# Which of the crystals of three elements has the wanted band gap?

This example searches among 11 crystals of three elements. The goal is a band gap of 2.058 eV, within 0.200 eV. Each run calculates one candidate with MGGAC in VASP. The crystal structures were relaxed beforehand with HSE06.

The mean atomic mass of each candidate is already known. It is listed below.

```
candidate                  mean atomic mass (u)
BaAgP (P6_3/mmc)                             92
BaSnO3 (cubic perovskite)                    61
LiAlSe2 (I-42d)                              48
Ca2PbO4 (I4/mmm)                             50
Sc2Ge2O7 (C2/m)                              32
GaCuS2 (I-42d)                               49
SrCaO2 (P-3m1)                               40
SrPbO2 (P-3m1)                               82
YTaO4 (P2/c)                                 56
Zn2SiO4 (I-42d)                              32
Ge2Bi2Se5 (Cm)                              106
```

To choose, we look at earlier results for crystals of three elements. There, a smaller band gap mostly goes with a higher mean atomic mass.

The first candidate is BaAgP. Its band gap comes out as 0.568 eV. We are too low. A crystal with a lower mean atomic mass should help. BaSnO3 has 61 u and gives 2.313 eV. We are too high. A crystal with a higher mean atomic mass should help. SrPbO2 has 82 u and gives 1.002 eV. Summary of the search. Lower bound on the mean atomic mass: 61 u. Upper bound: 82 u. Both bounds follow from the results so far and the search rule. Untried candidates in this range: none. Closest result: BaSnO3, with 2.313 eV.